Tuning the mean nearest-neighbour distance of TiFe3O6 (R3) through the biaxial strain in the (0001) plane

The aim of this part of the work was to locate the biaxial strain in the (0001) plane for which the mean nearest-neighbour distance of TiFe3O6 (R3) equals 1.974 Å within a tolerance of 0.002 Å. The calculations were carried out with SevenNet-0 in SevenNet. Since runs are possible only at -1, 0, +1 and +2 %, the answer is restricted to these values.

An initial calculation at 0 % yields 1.963 Å. It is known that stretching a crystal usually moves its atoms apart. As the current result was too low, this pointed to +2 % as the next setting, and the run there gave 1.979 Å.

Drawing a straight line through the last two points suggests that the target is reached at roughly +1.4 %. At the nearest available setting, +1 %, the calculation yields 1.971 Å. Between the neighbouring settings +1 % and +2 % the result passes the target of 1.974 Å, yet neither setting gives a value within the tolerance, so the search concluded without a match. The nearer result belongs to +1 % (1.971 Å), and interpolating linearly suggests the target would be met at about +1.4 %.